Task: among 11 crystals of space group R3m that contain nitrogen, find one whose formation energy is -1.266 eV/atom, within 0.070 eV/atom. The formation energy comes from LDA calculations in SIESTA, done one at a time.

Earlier calculations give the volume per atom for each candidate, as listed below.

```
candidate   volume per atom (Å³)
AlGa4P3N2                  16.06
Ga7As5N2                   19.12
AuBiNCl                    18.74
AlGa4Sb3N2                 20.65
GaB4PN4                     7.91
AlGa4As3N2                 17.46
Al4GaN5                    10.42
TiRuCN                      9.69
InBN2                      10.24
ZrMoCN                     10.94
Ti4VCN4                     9.09
```

For crystals of space group R3m that contain nitrogen, earlier results show that the formation energy is mostly higher where the volume per atom is larger. This helps in choosing which candidate to try.

Ga7As5N2 is calculated first. The result is -0.240 eV/atom. Since the value is too high, ZrMoCN is chosen next for its smaller volume per atom, 10.94 Å³. It gives -1.085 eV/atom. A linear estimate through the last two points gives a volume per atom of about 9.19 Å³. The nearest candidate still untried is Ti4VCN4, at 9.09 Å³, and it gives -2.024 eV/atom. Joining the last two results by a straight line suggests a volume per atom of about 10.58 Å³. Al4GaN5, at 10.42 Å³, is the nearest remaining candidate and gives -1.709 eV/atom. The search ends without a match. Based on the results so far and the rule that guided the search, the wanted crystal should have a volume per atom between 10.42 Å³ and 10.94 Å³. None of the untried candidates falls in that range. The closest result was that of ZrMoCN, at -1.085 eV/atom.